Calculations with PET-OMat-S in UPET are used to identify which of 16 crystals that contain gallium reaches a transverse speed of sound of 1.66 km/s, within 0.08 km/s. The candidates are treated one at a time. For each candidate, the mean atomic mass is available in advance, as shown here.

```
candidate,structure,mean atomic mass (u)
TaGaSi,P3_212,92.92
ScZr5GaTe2,Amm2,91.78
Y2ScGaN4,R-3m,43.56
NbGaRhRu,P4mm,91.65
Cr3GaN,Pm-3m,47.94
GaIn2N3,P3m1,56.90
AlGaBi2,R3m,128.67
AlGa2InS6,R3,47.36
GaInAsN,Cm,68.37
Lu2Ga8Cu,P4/mmm,88.30
Al4GaIn7N12,P3m1,47.89
GaBAsP,Pmm2,46.61
Al2Ga2InSb5,R3m,91.70
Al3Ga5C6,Pm,35.83
Ga2In2Sb3As,R3m,101.16
GaAgTe2,P-4m2,108.20
```

The choice of candidates is guided by a trend seen in earlier results for crystals that contain gallium, in which a higher mean atomic mass is mostly accompanied by a lower transverse speed of sound. Calculated first, GaIn2N3 has a transverse speed of sound of 3.14 km/s. Since the value is too high, the next candidate should have a higher mean atomic mass. GaAgTe2, with 108.20 u, gives 1.68 km/s. This crystal is therefore the one sought, and the search ends here.